# Searching among crystals of the CsCl type that contain bromine for a given band gap

Among 8 crystals of the CsCl type that contain bromine, we seek one with a band gap of 4.43 eV (within 0.10 eV). Candidates are calculated singly, with PBEsol in VASP, until one meets this.

The table below lists the mean nearest-neighbour distance of each candidate, taken from earlier calculations.

| candidate | mean nearest-neighbour distance (Å) |
|---|---|
| AgBr | 3.024 |
| InBr | 3.357 |
| CsBr | 3.678 |
| TlBr | 3.390 |
| NaBr | 3.166 |
| RbBr | 3.529 |
| LiBr | 2.999 |
| KBr | 3.409 |

Among crystals of the CsCl type that contain bromine, a larger mean nearest-neighbour distance has mostly gone together with a larger band gap in earlier results, and this is used to choose among the candidates.

Starting with InBr, we obtain a band gap of 0.63 eV.

The result is below the target. We therefore move to a larger mean nearest-neighbour distance and take CsBr (3.678 Å), which gives 4.43 eV.

Since this agrees with 4.43 eV, the crystal sought has been found, after two runs.